## Finding the biaxial strain in the (0001) plane that gives Cd4TeSe2S (P3m1) a chosen in-plane stress

We want to know at which biaxial strain in the (0001) plane the in-plane stress of Cd4TeSe2S (P3m1) reaches 0.4 GPa, within 0.1 GPa. We answer this with PET-OMat-S calculations in UPET. Runs are available at -1, -0.5, +0.5 and +1 % and at no other settings.

We begin at +1 % and obtain 0.7 GPa. The value obtained so far is too high. Since more stretching needs more tensile stress, the next run uses -0.5 %, which gives -0.4 GPa.

Fitting a straight line through the last two runs, we expect the target near +0.59 %. The closest setting available is +0.5 %, and there the result is 0.4 GPa. With this result inside the tolerance, we stop after three runs.